The volume per atom of ZnGeO3 (R-3) is to be brought to 9.851 Å³, with a tolerance of 0.010 Å³, by varying the biaxial strain in the (10-10) plane. All values are obtained from PET-OMAD-S calculations in UPET 0.3.1. It is assumed that runs are possible at -1, -0.5, 0, +0.5 and +1 % and at no other settings.

First, the calculation is carried out at 0 %. The result is 9.914 Å³. The next setting is fixed by the observation that stretching a crystal usually gives it more volume. As the present value is too high, the run is made at -1 %. It gives 9.796 Å³. From a linear estimate based on the last two results, the target should be reached near -0.53 %. The run is therefore made at -0.5 %, the closest setting available, and 9.855 Å³ is obtained. The required value, 9.851 Å³, is reproduced within the tolerance, and the search is concluded.